## Finding the strain along [1-100] under uniaxial stress that gives Si2GeN4 (R3m) a target density

At which strain along [1-100] under uniaxial stress does the density of Si2GeN4 (R3m) come to 4.767 g/cm³, within 0.006 g/cm³? This was determined from CHGNet 0.3.0 calculations in the chgnet package. Apart from -2.4, -1.2, 0, +1.2 and +2.4 %, no settings are accessible to the runs.

At 0 %, a value of 4.820 g/cm³ is obtained. The value so far is too high. Since stretching a crystal usually lowers its density, the next run uses +1.2 %, which gives 4.791 g/cm³.

A straight line through the last two runs reaches the target at about +2.2 %. The nearest available setting is +2.4 %, which gives 4.763 g/cm³. That lies within the tolerance, and no further runs were needed.